**A crystal with a target ionisation energy among films with (11-20) faces**

Here the goal is an ionisation energy of 4.9 eV, to within 0.1 eV, among 10 films with (11-20) faces. I did the calculations one by one with revPBE in GPAW. I took the crystal structures from an earlier relaxation with PBE and did not relax them again.

I collected the band gap of the candidates from earlier calculations in this table:

```
candidate	crystal structure	film	band gap (eV)
MgZn4S5(11-20)	–	8 Å, S at the surface	2.75
Zn6Cd2TeS7(11-20)	–	8 Å, Te at the surface	2.32
BN(11-20)	wurtzite	7.7 Å	4.02
AlGaAsN(11-20)	R3m	5.3 Å	0.57
AlInSbP(11-20)	R3m	8.5 Å	0.95
Zr2Rh2BiSb(11-20)	R3m	4.5 Å	0.33
Zn3CdS4(11-20)	–	8 Å, S at the surface	2.36
MgZnO2(11-20)	P3m1	8.2 Å	2.17
Si3GeSn2C4(11-20)	P3m1	3.4 Å	0.87
TiSiC2(11-20)	P3m1	8.0 Å	0.80
```

In earlier results for films with (11-20) faces, the ones with a larger band gap mostly had a higher ionisation energy, which is what I used here. I began with MgZnO2(11-20). Its ionisation energy comes out at 5.6 eV. This is too high, so a crystal with a smaller band gap is next: AlInSbP(11-20), with 0.95 eV. It gives 4.8 eV. So this is the crystal I was looking for.